The volume per atom of crystals that contain silver: a search for a given value

This search aimed to find, among 17 crystals that contain silver, one whose volume per atom came within 0.7 Å³ of 32.1 Å³. Each candidate was calculated in turn with PBEsol+D3 using SIESTA. For all candidates, the mean atomic mass had already been established. It is listed below.

| candidate | mean atomic mass (u) |
|---|---|
| K2Ag2SiGeO6 (C2) | 40.89 |
| GaAg2BSe4 (I-4) | 76.52 |
| GaAg2BTe2Se2 (C2) | 88.68 |
| AlAgS2 (R-3m) | 49.74 |
| Ag2CO3 (P6_3/mmc) | 45.96 |
| AgCl (rock salt) | 71.66 |
| AgBiPCl (R3m) | 95.82 |
| AlAgS2 (I-42d) | 49.74 |
| NaAgCO3 (P6_3/mmc) | 31.81 |
| Cs2AgSbCl6 (Fm-3m) | 70.81 |
| GaAg2BTeSe3 (P1) | 82.60 |
| GaAgTe2 (I-42d) | 108.20 |
| AlGaAg2O4 (P-3m1) | 47.06 |
| Na4Ag4Te2SeS (I4mm) | 74.14 |
| AgI (wurtzite) | 117.39 |
| NaAgF2 (R-3m) | 42.21 |
| AgAuS (Cmcm) | 112.30 |

Among crystals that contain silver, earlier results had shown that a higher mean atomic mass was mostly accompanied by a larger volume per atom. I used this to choose the next candidate. The search began with AgBiPCl, which gave 22.4 Å³. As the result lay below the target, AgAuS was taken next for its higher mean atomic mass of 112.30 u, and it gave 18.3 Å³. For AgAuS the result went the wrong way, which showed that the mean atomic mass alone did not determine the outcome. The search was nevertheless continued. As the result lay below the target, AgI was taken next for its higher mean atomic mass of 117.39 u, and it gave 32.3 Å³. The search therefore ended with this crystal, which came within the tolerance of the target.